Which of 9 point defects in crystals that contain selenium has a change in volume per atom of 0.791 %, within 0.080 %? We calculate the change in volume per atom candidate by candidate with MACE-MPA-0+D3(BJ) in MACE. The following table gives the distance to the site's neighbours of the candidates, as obtained in earlier calculations.

\begin{tabular}{lrrr}
\hline
candidate & crystal structure & defect & mean distance to neighbours (Å) \\
\hline
Hf3Se2S4 & P-3m1 & Sb-doped, cell of 36 atoms & 2.9280 \\
Ga2Se3 & I4\_1md & Sb-doped, cell of 40 atoms & 2.6772 \\
WMoSe3S & P3m1 & As-doped, cell of 24 atoms & 2.5358 \\
HfSeS & P3m1 & P-doped, cell of 36 atoms & 2.5073 \\
ZnCdSeS & Pmm2 & P-doped, cell of 32 atoms & 2.3783 \\
MgZnSeS & P3m1 & Cl-doped, cell of 36 atoms & 2.6244 \\
Sb4Te5Se & R-3m & Pb-doped, cell of 30 atoms & 3.0985 \\
Sn2SeS3 & P3m1 & V-doped, cell of 24 atoms & 2.4701 \\
Cd5TeSeS3 & R3m & I-doped, cell of 40 atoms & 2.9970 \\
\hline
\end{tabular}

The choice follows a trend seen in earlier results for point defects in crystals that contain selenium. Those with a larger distance to the site's neighbours mostly also have a larger change in volume per atom.

For P-doped HfSeS, the first candidate, we obtain a change in volume per atom of -0.486 %. This is too low, so we take a crystal with a larger distance to the site's neighbours next: Sb-doped Hf3Se2S4, whose distance to the site's neighbours is 2.9280 Å. It gives 0.208 %. The result lies below the target. We move to a larger distance to the site's neighbours and choose Pb-doped Sb4Te5Se (3.0985 Å), which yields 0.806 %. This crystal is the one the search looks for, and the search ends after three runs.